**Finding the pressure that gives MoSe2 (P6_3/mmc) a chosen density**

The question here is at which pressure the density of MoSe2 (P6_3/mmc) reaches 7.143 g/cm³, to within 0.030 g/cm³. We answer it with PET-MAD-S 1.6+D3(BJ) calculations in UPET. The available settings are 0, 1, 2 and 4 GPa. Any answer therefore has to be one of these values.

At 0 GPa, the starting point, the calculation yields 6.780 g/cm³. The result so far is too low. Since pressure raises the density, the next setting should lie on the side that corrects this, so we ran 2 GPa, which gave 7.144 g/cm³.

The value is within the tolerance, which completes the search after two runs. To reach 7.143 g/cm³ exactly, one would need about 1.99 GPa, as interpolation between the runs shows.